### Among crystals that contain zirconium, one crystal with the wanted formation energy

One at a time, 14 crystals that contain zirconium are examined with PBEsol in Quantum ESPRESSO to find a crystal whose formation energy comes to -3.3016 eV/atom, within 0.1000 eV/atom.

Earlier calculations provide the mean nearest-neighbour distance of each candidate, as listed below.

<table>
<tr><th>candidate</th><th>mean nearest-neighbour distance (Å)</th></tr>
<tr><td>ZrTiS4 (P-4m2)</td><td>2.4704</td></tr>
<tr><td>Zr2HfTiO8 (C2/m)</td><td>2.0121</td></tr>
<tr><td>KLaZr2O6 (I-42m)</td><td>2.1911</td></tr>
<tr><td>Zr2CuSe4 (spinel)</td><td>2.4426</td></tr>
<tr><td>Zr6HfTiN8 (P2/m)</td><td>2.2349</td></tr>
<tr><td>ZrSi (NiAs type)</td><td>2.7258</td></tr>
<tr><td>Zr2Ta3NbSn2 (Pm)</td><td>2.7077</td></tr>
<tr><td>ZrAl3 (I4/mmm)</td><td>2.8175</td></tr>
<tr><td>ZrCuSiAs (P4/nmm)</td><td>2.5720</td></tr>
<tr><td>ZrV4N5 (R-3m)</td><td>2.0613</td></tr>
<tr><td>ZrCdF6 (R-3m)</td><td>2.1889</td></tr>
<tr><td>Ba2ZrNb3Pb2O12 (I4mm)</td><td>2.1942</td></tr>
<tr><td>MgZrB2O6 (R-3)</td><td>1.5286</td></tr>
<tr><td>Zr2Ni (I4/mcm)</td><td>2.6761</td></tr>
</table>

The choice of candidates is guided by a trend seen in earlier results for crystals that contain zirconium, in which a larger mean nearest-neighbour distance is mostly accompanied by a higher formation energy.

1. For Zr6HfTiN8, the first crystal examined, the result is -1.9526 eV/atom.
2. The last result lies above the target, which points to a crystal with a smaller mean nearest-neighbour distance. Zr2HfTiO8, at 2.0121 Å, produces -3.3968 eV/atom.

With this value close to -3.3016 eV/atom, the search has found its crystal after two runs.